The aim is a mean nearest-neighbour distance of 2.5751 Å for CdHgS2 (P-4m2), within 0.0005 Å, by changing the biaxial strain in the (001) plane. Each setting was calculated with PBE, using CP2K. Since the calculations can only be done at -2.25, -1.5, -0.75 and 0 %, the question really comes down to which of these settings gets closest.

At 0 %, the starting point, the result is 2.5821 Å. The current result is too high, and stretching a crystal usually moves its atoms apart. Putting those two together, the next setting to try was -0.75 %. It gave 2.5785 Å. A straight line through the last two runs reaches the target at about -1.46 %. The nearest setting available is -1.5 %, which gives 2.5748 Å. That is close enough to 2.5751 Å, so no further runs were needed.